We seek, among 10 crystals that contain vanadium, one whose Debye temperature is 525.5 K within 10.0 K, calculating the Debye temperature of one candidate at a time with SevenNet-0 in SevenNet 0.13.0.

Each candidate, with its mean atomic mass, which is already known:

```
candidate           mean atomic mass (u)
ZrV2 (cubic Laves)                    64
V2W3C5 (P-6m2)                        71
TaVCdO6 (Cm)                          49
V3Sb7 (Im-3m)                        101
HfTaVC2 (R3m)                         87
VMnAlB2 (Amm2)                        31
Nb2VSnO8 (Imm2)                       40
ZrVN2 (Pmmm)                          43
Zr7VN8 (P-3m1)                        50
VIrO3 (R3c)                           58
```

In earlier results for crystals that contain vanadium, the Debye temperature is mostly lower where the mean atomic mass is higher. This is used to select among the candidates.

Run 1, V2W3C5: 488.9 K.

Since the last result is too low, the next candidate has a lower mean atomic mass: ZrV2, at 64 u, giving 80.0 K.

The result for ZrV2 moved away from the target, against the rule of thumb. So mean atomic mass is not all that counts. The search continues. Since the last result is too low, the next candidate has a lower mean atomic mass: VMnAlB2, at 31 u, giving 522.0 K.

This meets the target of 525.5 K, so the search ends with this crystal.